Which of 10 crystals that contain copper has a minimum direct gap of 2.49 eV, within 0.08 eV? The minimum direct gap is calculated with revTPSS in VASP 6.6.1, one candidate at a time. The crystal structures had been relaxed beforehand with r2SCAN.

The candidates are listed with their known mean atomic masses:

```
candidate   structure  mean atomic mass (u)
AlIn3Cu4O8       P2/m                  47.1
AlCuO2           R-3m                  30.6
AlCuO2       P6_3/mmc                  30.6
CuRhO2           R-3m                  49.6
CdCu2SnO4        C2/m                  52.8
InCu7O4          C2/m                  52.0
AlInCu2O4        P2/m                  41.6
ScInCu2O4        P2/m                  43.9
MgCu2SiSe4     Pmn2_1                  61.9
GaInCu2O4        P2/m                  47.0
```

Earlier results for crystals that contain copper show that those with a higher mean atomic mass mostly have a smaller minimum direct gap. This trend, which holds for crystals that contain copper, was used to guide the choice. First run, GaInCu2O4: minimum direct gap 0.61 eV. The value falls short of the target. A lower mean atomic mass is chosen, that of AlCuO2 (R-3m) (30.6 u), giving 2.53 eV. With this result the search ends, since this crystal is the one being looked for.